Screening of crystals that contain arsenic for a given band gap

This report covers a search among 10 crystals that contain arsenic for a band gap of 1.50 eV within 0.06 eV. Each candidate is calculated separately with r2SCAN+D4 in VASP 6.6.1. Structures used here come from an earlier relaxation with PBEsol. The mean atomic mass is already known for all candidates and is listed as follows.

| candidate | structure | mean atomic mass (u) |
|---|---|---|
| In3SbAsP | P3m1 | 95 |
| Al4AsP3 | R3m | 34 |
| GaInAsP | P3m1 | 73 |
| Ga2AsN | R3m | 57 |
| In2AsN | P3m1 | 80 |
| GaIn3As4 | P-43m | 89 |
| AlInSbAs | R3m | 85 |
| Al2Ga2AsP3 | Pm | 45 |
| GaAs | zinc blende | 72 |
| AlInAsP | Pmm2 | 62 |

Among crystals that contain arsenic, a higher mean atomic mass has mostly gone with a smaller band gap in earlier results, and the search uses this to choose the next candidate.

1. Run 1: GaIn3As4, 0.25 eV.
2. This is too low, so a crystal with a lower mean atomic mass is next: Ga2AsN, with 57 u. It gives 0.00 eV.
3. The value for Ga2AsN went the wrong way, which shows that mean atomic mass is not all that counts. The search proceeds. Since the result is below target, Al4AsP3 is chosen for its lower mean atomic mass of 34 u. It gives 1.60 eV.
4. Since the result is above target, Al2Ga2AsP3 is chosen for its higher mean atomic mass of 45 u. It gives 1.53 eV.

This crystal meets the target, and no further candidates need to be checked.